Using PET-MAD-S 1.6 in UPET 0.3.1, we will search for the pressure at which the change in volume per atom of AlGaBN3 (P3m1) comes to -2.5 %, allowing a deviation of 0.1 %. Before you choose, check which settings are available. The calculations exist only for 1.5, 3, 4.5 and 6 GPa.

The first calculation, at 4.5 GPa, gives -1.9 %. Too high so far. One run is not enough to tell the direction, so the next calculation is at 1.5 GPa, giving -0.6 %. From the last two runs, a linear estimate puts the target at roughly 5.9 GPa. We take 6 GPa, the nearest available setting, and obtain -2.5 %. That is within the tolerance of the target, so the search is finished.

The table below lists every run described above, in the order in which it was made.

```
pressure (GPa)	change in volume (%)
4.5	-1.9
1.5	-0.6
6	-2.5
```